To determine at which strain along [111] under uniaxial stress the minimum direct gap of ZnTe (zinc blende) comes to 1.277 eV (within 0.009 eV), we performed a series of PBE calculations with FLEUR. The crystal structures used in these calculations had previously been relaxed at the PBEsol level. Runs can be carried out only at 0, +1, +2 and +3 %, with no intermediate settings.

The search starts at 0 % with a result of 1.340 eV.

With the first run placed at one end of the range of settings and its result too high, all remaining candidates lie on a single side. Among them, +2 % comes next, and it gives 1.218 eV.

From a straight line through the last two points, the target should lie at roughly +1.0 %. The run at +1 %, the nearest setting available, yields 1.282 eV.

This agrees with the target of 1.277 eV within the tolerance, and the search therefore ends here.